Target for this search: a density of 8.13 g/cm³ for Ta2Mo2Te7Se (Pm), within 0.01 g/cm³, set by choosing the biaxial strain in the (001) plane. The runs are done with r2SCAN+rVV10 in the unnamed plane-wave code. The available settings are 0, +0.75, +1.5 and +2.25 %, and runs at settings in between are not possible.

A first run at 0 % comes out at 8.24 g/cm³.

Our value at this stage is too high, and stretching a crystal usually lowers its density. The next setting is therefore +0.75 %, with a result of 8.20 g/cm³.

Next, +2.25 % is chosen as the setting nearest to +2.06 %, where a straight line through the last two runs meets the target. It gives 8.06 g/cm³.

Using a straight line through the two latest results gives about +1.50 %, and the run at +1.5 %, the nearest setting, gives 8.13 g/cm³.

The search is complete after four runs, since the value meets the tolerance.